## Dependence of the lattice parameter a of TiN (rock salt) on share of Ti replaced by Hf

The question is which share of Ti replaced by Hf gives TiN (rock salt) a lattice parameter a of 4.205 Å, allowing 0.010 Å. It is settled by PET-OMAD-S calculations in UPET 0.3.1. The data cover the settings 0, 25, 50, 75 and 100 % and no others.

Starting at 25 % yields 4.295 Å. This is too high. A single run does not show which way to go, so a second run is made at 75 %. It gives 4.435 Å. With the previous step in the wrong direction, the run at 0 % follows and returns 4.203 Å. With that, the result lies within the tolerance, and the search stops after three runs.

The runs described above are listed below in the order in which they were made.

| share replaced (%) | a (Å) |
|---|---|
| 25 | 4.295 |
| 75 | 4.435 |
| 0 | 4.203 |